# Finding the biaxial strain in its plane that gives GaInSe2 (single layer) a chosen film height

The question is which biaxial strain in its plane brings the film height of GaInSe2 (single layer) to 5.016 Å, within 0.005 Å. Runs with r2SCAN in VASP are used to find it. The available runs cover the settings -1.5, -0.75, 0, +0.75 and +1.5 %. No other setting can be run.

The first run, at -1.5 %, gives 5.123 Å.

The first run was made at an extreme setting. Its result was too high. This left only the settings on one side as candidates. The next choice was 0 %, which gave 5.068 Å.

The last two runs suggest, by a linear estimate, a setting of about +1.42 %. The closest available one is +1.5 %. It gives 5.015 Å.

With this result, the target of 5.016 Å is met within the tolerance. The search is complete.

The complete set of runs is given below in the order of execution.

```
strain (%)	height (Å)
-1.5	5.123
0	5.068
1.5	5.015
```